The task is to find an in-plane Young's modulus of 66.6 N/m, within 2.0 N/m, among 13 single layers. Candidates are calculated one at a time using PET-OMat-S+D3(BJ) in UPET.

The table lists the mean nearest-neighbour distance for each candidate, taken from earlier calculations.

| candidate | mean nearest-neighbour distance (Å) |
|---|---|
| HfSeS | 2.585 |
| AlP | 2.266 |
| Y2Te3 | 3.010 |
| BiSbTe3 | 3.048 |
| Al2SeS | 2.387 |
| Al3BP4 | 2.061 |
| PbI2 | 3.245 |
| GeSeS | 2.478 |
| SnI2 | 3.192 |
| Y2Se3 | 2.796 |
| BSb | 2.144 |
| In2SeS | 2.601 |
| Y2S3 | 2.670 |

Among single layers, a larger mean nearest-neighbour distance has mostly gone with a lower in-plane Young's modulus in earlier results, and the search uses this as a guide.

1. The calculation for SnI2, the first candidate, yields an in-plane Young's modulus of 14.9 N/m.
2. To raise the value, the next candidate has a smaller mean nearest-neighbour distance. This is AlP at 2.266 Å, giving 55.1 N/m.
3. Too low. The next choice is Al3BP4, whose mean nearest-neighbour distance of 2.061 Å is smaller, and its result is 66.6 N/m.

This is within the tolerance, so this crystal is the one sought.